Which of these 14 crystals of four elements has an effective electron mass of 0.260 mₑ, within 0.040 mₑ? The effective electron mass is calculated with r2SCAN in VASP 6.6.1, one candidate at a time.

Earlier calculations have already provided the minimum direct gap for all candidates. They are:

| candidate | structure | minimum direct gap (eV) |
|---|---|---|
| HfSiSn2O8 | R3m | 3.547 |
| CaHfAl2O6 | I-42m | 3.611 |
| AlGa3SbAs3 | Cm | 0.801 |
| AlGa2In3Sb6 | Cm | 0.299 |
| HfSi2SnO8 | P2 | 4.346 |
| Al2Ga2InAs5 | Cm | 1.277 |
| Cd6TeSeS4 | P3m1 | 0.304 |
| ScInC3N6 | Cm | 2.331 |
| KLaSiS4 | P2_1/m | 3.144 |
| RbAuH2S2 | Pm | 1.557 |
| Ga2BAsP2 | I-4m2 | 0.731 |
| YGa2BN4 | P3m1 | 2.091 |
| ZrPbBi2O6 | Pmm2 | 1.467 |
| SiSn2PbO8 | P2 | 1.522 |

The choice is guided by earlier results for crystals of four elements, where the effective electron mass is mostly larger when the minimum direct gap is larger.

A first calculation for Cd6TeSeS4 gives an effective electron mass of 0.120 mₑ. The result is below the target, so the next candidate should have a larger minimum direct gap. AlGa3SbAs3, with 0.801 eV, comes out at 0.075 mₑ. That went the wrong way: AlGa3SbAs3 is further from the target, which shows that the minimum direct gap doesn't decide everything. We carry on. Since that is too low, we pick Al2Ga2InAs5, whose minimum direct gap is larger at 1.277 eV. Its result is 0.081 mₑ. Since that is too low, we pick RbAuH2S2, whose minimum direct gap is larger at 1.557 eV. Its result is 0.256 mₑ. That matches the target of 0.260 mₑ, so the search ends here.